The question is at which biaxial strain in the (001) plane the minimum direct gap of PbTiO3 (P4mm) reaches 2.25 eV, within 0.02 eV. We answer it with PBEsol+U calculations in Quantum ESPRESSO. In this protocol, the allowed settings are fixed to 0, +0.8, +1.6 and +2.4 %. Intermediate settings cannot be run.

The first run, at 0 %, gives 2.41 eV.

The first run used a setting at one end of the available range, and its result came out too high. Only settings on one side are left to try, so the next run uses +1.6 %. It gives 2.22 eV.

Since the results at 0 % and +1.6 % bracket the target, the next run is at +0.8 %, in between. Result: 2.30 eV.

Result of the search: no setting found. Neighbouring settings +0.8 % and +1.6 % give values on either side of the target of 2.25 eV, and both are outside the tolerance. Closest setting: +1.6 %, at 2.22 eV. Linear estimate for the target: about +1.30 %.